# On the choice of strain along [001] under uniaxial stress for a specified volume per atom in In8Te6SeS (Cmm2)

This section determines, by calculation with PBE in CP2K, the strain along [001] under uniaxial stress that gives In8Te6SeS (Cmm2) a volume per atom of 33.567 Å³ to within 0.030 Å³. At settings other than 0, +1, +2 and +3 %, no runs could be done.

A first run is made at 0 %. It gives 32.974 Å³. The current result is too low, and stretching a crystal usually gives it more volume. This fixes the side on which the next setting is chosen. At +1 % the calculation gives 33.170 Å³.

A linear estimate from the last two results places the target near +3.0 %. The run is made at +3 %, the closest available setting, and yields 33.579 Å³. This lies within the tolerance, and the search ends after three runs.